The aim is a volume per atom of 18.27 Å³ (tolerance 0.06 Å³) for Au2P3 (C2/m), to be reached by adjusting the pressure. All runs are carried out with VASP 6.6.1 at the PBE level. Calculations are available only at the settings 0, 1.5, 3, 4.5 and 6 GPa.

At 0 GPa, a value of 19.52 Å³ is obtained.

A value that is too high has been obtained up to this point. Given that pressure lowers the volume per atom, the next run is made at 3 GPa. The result is 18.84 Å³.

From a straight line through the two latest points, the target is expected at about 5.5 GPa. A run at 6 GPa, the nearest possible setting, gives 18.29 Å³.

The target of 18.27 Å³ is thus reached within the tolerance, and the search ends here.